Which of 14 crystals of three elements has a maximum zone-centre phonon frequency without LO shift of 551 cm⁻¹, within 20 cm⁻¹? The maximum zone-centre phonon frequency without LO shift is calculated for one candidate at a time with SevenNet-0 in SevenNet. As a starting point, the table below gives the volume per atom of each candidate, taken from earlier calculations.

```
candidate  structure  volume per atom (Å³)
Ta3NbAl12      Im-3m                 16.00
Sn3Te2S        P-3m1                 30.01
ScAlO3          Imma                  9.79
YIn3Te4         I422                 30.63
Mg3ZnSe4        Cmmm                 20.62
ScGaN2          P3m1                 13.26
Cs3YbF6        Fm-3m                 24.38
MgGeN2        P2_1/c                 12.64
Rb2PbO3         Cmcm                 21.43
GaPt2W       Heusler                 15.98
Hf3WO8         P-4m2                 11.10
YInO3            R32                 14.18
Ni3IrSi4          Pm                 12.77
Sc2Zn2O5    P6_3/mmc                 12.65
```

Earlier results for crystals of three elements show a tendency for the maximum zone-centre phonon frequency without LO shift to be lower when the volume per atom is larger. This is used to guide the selection.

The search begins with Sn3Te2S. Its maximum zone-centre phonon frequency without LO shift is 185 cm⁻¹. With the result below the target, we continue with Mg3ZnSe4, whose volume per atom is smaller at 20.62 Å³. It gives 292 cm⁻¹. The value falls short of the target, so we turn to a smaller volume per atom and calculate MgGeN2 (12.64 Å³), which yields 737 cm⁻¹. From the last two results, a linear estimate suggests a volume per atom of about 15.98 Å³. We therefore calculate GaPt2W, whose volume per atom of 15.98 Å³ is the closest left, and obtain 135 cm⁻¹. A straight line through the last two results puts the target at a volume per atom of about 13.67 Å³. Of the crystals left, ScGaN2 comes nearest, with 13.26 Å³, and gives 610 cm⁻¹. A linear estimate from the last two results places the target near a volume per atom of 13.60 Å³. The closest remaining candidate is YInO3 (14.18 Å³), which yields 558 cm⁻¹. This crystal matches the target of 551 cm⁻¹ within the tolerance and is the one that was looked for.